We seek, among 11 crystals of space group P3m1 that contain tin, one with a band gap of 0.9 eV (tolerance 0.2 eV). Candidates are calculated one by one with HSEsol in VASP. All structures were first relaxed using PBEsol.

The table gives the known mean atomic mass of each candidate.

| candidate | mean atomic mass (u) |
|---|---|
| TiSi2SnO8 | 29.23 |
| SnC | 65.36 |
| SiSn | 73.40 |
| SiGe6Sn5 | 88.12 |
| EuSnN2 | 74.67 |
| MgCd3Sn2O6 | 57.91 |
| ZnSnN2 | 53.03 |
| CdSnTeSe | 109.42 |
| TiSn3O8 | 44.33 |
| Si3Sn | 50.74 |
| Si3SnC4 | 31.38 |

In earlier results for crystals of space group P3m1 that contain tin, the mean atomic mass and band gap mostly move in opposite directions, a higher mean atomic mass going with a smaller band gap. This shapes the choice.

1. The first candidate is TiSn3O8. Its band gap comes out at 4.1 eV.
2. Since the value exceeds the target, we choose a higher mean atomic mass: SiGe6Sn5 (88.12 u), which gives 0.0 eV.
3. A straight line through the last two results puts the target at a mean atomic mass of about 78.51 u. Of those left, EuSnN2 is nearest (74.67 u) and gives 0.0 eV.
4. Too low, so SnC is tried next, with its lower mean atomic mass of 65.36 u. Result: 1.7 eV.
5. Linearly, the target corresponds to a mean atomic mass of about 69.74 u. Among the remaining crystals, SiSn, with 73.40 u, is nearest. It gives 0.9 eV.

This is the crystal we were looking for, so the search ends here.